Which of 12 crystals that contain nickel has a formation energy of -1.65 eV/atom, within 0.04 eV/atom? To answer this, the formation energy was calculated one candidate at a time using r2SCAN in VASP. The mean nearest-neighbour distance of each candidate is already known from earlier calculations and is listed in the table below.

```
candidate   structure  mean nearest-neighbour distance (Å)
In6Ni          P4/mmm                               2.8195
NiAuPd4Sn2       Pmmm                               2.7882
Ni3PdSiGe3         Pm                               2.3554
MgNi2O4        spinel                               1.9515
AlNiCu2Ag          Pm                               2.5519
CoNiGe2        Pmc2_1                               2.3182
Ni5IrWMo         Amm2                               2.5184
In2Ni3Cu3        Pmm2                               2.5469
Cr3NiSb4        P-3m1                               2.7102
Ga2NiO4        I4/mmm                               1.8139
HfNi3            R-3m                               2.5115
Ta7Ni6           R-3m                               2.5580
```

Since earlier results for crystals that contain nickel show that a larger mean nearest-neighbour distance generally comes with a higher formation energy, this was used as a guide in the search.

1. The first candidate is NiAuPd4Sn2, whose formation energy comes out as -0.33 eV/atom.
2. This is too high, so the next candidate should have a smaller mean nearest-neighbour distance: MgNi2O4, with a mean nearest-neighbour distance of 1.9515 Å, which gives -1.63 eV/atom.

This meets the target of -1.65 eV/atom within the tolerance, so the search ends with this crystal after two runs.